Target: a minimum direct gap of 0.79 eV for FeSe2 (Pnnm), within 0.01 eV. Setting: biaxial strain in the (010) plane. Method: PBEsol in FLEUR MaX-R8.1. The structures used here had been relaxed beforehand with a different method, PBE. For this, the options are -1, 0, +1 and +2 %, with nothing outside that list.

We start at 0 %, which gives 0.77 eV. The result falls short of the target. To see which way to go, a second run at +2 % follows, giving 0.69 eV. That moved away from the target. Turning to the other side, the run at −1 % gives 0.80 eV. Close enough to 0.79 eV, so no further runs are needed. An interpolation between the runs puts the exact value of 0.79 eV at about −0.67 %.